The search concerned MoN (P6_3/mmc): at which biaxial strain in the (0001) plane would its in-plane stress be −11.30 GPa, within 1.00 GPa? It was carried out with PET-OMat-S in UPET 0.3.1. Only the settings -1.6, -0.8, +0.8 and +1.6 % were open to calculation.

The first run, at +0.8 %, gave 5.34 GPa. The value obtained so far was too high. Since more stretching needs more tensile stress, the next run used −1.6 %, which gave −11.35 GPa. This result met the target of −11.30 GPa within the tolerance, which ended the search after two runs. Interpolated between the runs, the setting for exactly −11.30 GPa came out at about −1.593 %.